### Finding the strain along [0001] under uniaxial stress that gives Zn2SiGeSe6 (R3) a chosen volume per atom

At what strain along [0001] under uniaxial stress does the volume per atom of Zn2SiGeSe6 (R3) come to 22.846 Å³, give or take 0.030 Å³? This search answers the question with rVV10 calculations run in Quantum ESPRESSO 7.5. Runs are available at -1.5, -0.75, 0, +0.75 and +1.5 % and at no other settings.

The first run, at 0 %, gives 23.044 Å³. The value obtained so far is too high. Since stretching a crystal usually gives it more volume, the next run uses −0.75 %, which gives 22.905 Å³. The change was in the right direction but too small. Going further, to −1.5 %, gives 22.772 Å³. The target of 22.846 Å³ is bracketed by the results of the adjacent settings −1.5 % and −0.75 %, and neither result lies within the tolerance. This ends the search without a match. The best available is −0.75 %, with 22.905 Å³, while a straight line between the two results gives about −1.08 % as the setting that would reach the target.